**Finding the biaxial strain in the (001) plane at which TiGeO4 (P-42_1m) has a given in-plane stress**

Find the biaxial strain in the (001) plane for which the in-plane stress of TiGeO4 (P-42_1m) equals 3.8 GPa, within 0.7 GPa. The calculations use rigid-ion Morse and run in LAMMPS 22 Jul 2025. Calculations are available only at -1.6, -0.8, +0.8 and +1.6 %.

First, a run at −0.8 %. This gives −3.8 GPa. We have a value that is too low. It is known that more stretching needs more tensile stress. This points to +1.6 % as the next setting. That run gives 6.6 GPa. A linear estimate from the last two runs gives about +0.95 %. The nearest available setting is +0.8 %. There we get 3.5 GPa. The target of 3.8 GPa is reached within the tolerance. The search ends after three runs.